# A search of crystals that contain germanium for a chosen minimum direct gap

The aim is to identify, among 13 crystals that contain germanium, a crystal with a minimum direct gap of 0.618 eV within 0.080 eV, calculating the minimum direct gap of one candidate after another with LDA in CP2K. The crystal structures used here had been relaxed beforehand with rev-vdW-DF2. What is known beforehand is the mean atomic mass of each candidate, as given below.

| candidate | structure | mean atomic mass (u) |
|---|---|---|
| ScGe2SbS5 | P3m1 | 52.5 |
| GeBi2Sb2Te7 | P-3m1 | 135.6 |
| GeSb2Te4 | R3m | 118.1 |
| Mg3GeO4 | Cm | 26.2 |
| Ge7SnSe8 | Cm | 78.7 |
| CdGeSb2Se5 | P3m1 | 91.5 |
| Ge4TeSe2S | Pm | 76.0 |
| GeSb2Te2S2 | R3m | 90.8 |
| Ge8Te4Se3S | Pm | 85.0 |
| ZnGeO2 | P4/nmm | 42.5 |
| GeO | Cmc2_1 | 44.3 |
| Zn3GeO4 | R3m | 41.6 |
| MgGeO2 | P4/nmm | 32.2 |

Among crystals that contain germanium, a higher mean atomic mass has generally gone together with a smaller minimum direct gap in earlier results, which helps to decide which candidate to try. The first candidate is CdGeSb2Se5, with a calculated minimum direct gap of 0.162 eV. As the result is too low, the search moves to a lower mean atomic mass and takes Ge4TeSe2S (76.0 u), which comes out at 0.651 eV. The value is close enough to the target of 0.618 eV, so the search ends with this crystal.